The effective hole mass of crystals of three elements: selecting a candidate with a desired value

Which of 11 crystals of three elements has an effective hole mass of 1.407 mₑ, to within 0.050 mₑ? To answer this, the effective hole mass is calculated with LDA in VASP 6.6.1 for one candidate at a time. The structures used here are those obtained from a previous relaxation with r2SCAN.

Earlier calculations provide the band gap for every candidate, as given in the following table.

```
candidate  structure  band gap (eV)
B2PN             R3m           0.31
NaMnBi        P4/nmm           0.32
K3SiH7        P4/mbm           2.68
YNbO4          P-4m2           1.62
ScTa3O9         Pnma           2.63
ZnSiN2           R3m           0.85
HfSiS4      I4_1/amd           1.56
Sr3Si2P4        C2/c           0.88
TiSi3O8         P3m1           4.16
VAg3O4          C2/c           0.82
TiSiC2          P3m1           1.00
```

Among crystals of three elements, a larger band gap has in earlier results mostly gone together with a larger effective hole mass. The search draws on this tendency. For ZnSiN2, the first candidate, the calculation yields 0.638 mₑ. This result is too low, so a crystal with a larger band gap is taken next: ScTa3O9, with a band gap of 2.63 eV. It gives 1.600 mₑ. This result is too high, so a crystal with a smaller band gap is taken next: YNbO4, with a band gap of 1.62 eV. It gives 1.388 mₑ. This crystal thus satisfies the criterion, and the search ends here.